This record covers a search among 13 crystals that contain ruthenium for a density of 6.204 g/cm³ within 0.200 g/cm³. The density of each candidate was calculated individually, using PBE in the unnamed code.

For all candidates, the mean atomic mass was available beforehand, as listed below.

```
candidate             structure  mean atomic mass (u)
PtIrRu3Si5                 P4mm                 83.09
Ni2Ru2Si2GeSn                Pm                 70.88
Co3Ni2Ru5                  Cmmm                 79.95
RuMoN2                     R-3m                 56.26
Al5Cu3Ru2                P4/mmm                 52.77
Ni2PdRuSi2Ge2                Pm                 65.79
NiPtRu2Si8                  R3m                 56.72
BaCaRu2O6                 Fm-3m                 47.55
NiPtRu2                    C2/m                113.98
KGdRu2S6                 P4/mmm                 59.08
AlRuO3         cubic perovskite                 35.21
Sr2HfRuO6                P4/mmm                 55.08
Na2CoRuO4                  C2/m                 33.75
```

Earlier results for crystals that contain ruthenium showed that those with a higher mean atomic mass mostly had a higher density. This trend was used to choose the next candidate. The first candidate was Al5Cu3Ru2, with a density of 6.499 g/cm³. Since the value exceeded the target, BaCaRu2O6 was chosen for its lower mean atomic mass of 47.55 u. The result was 6.261 g/cm³. This crystal fulfilled the target, 6.204 g/cm³, and the search ended after two runs.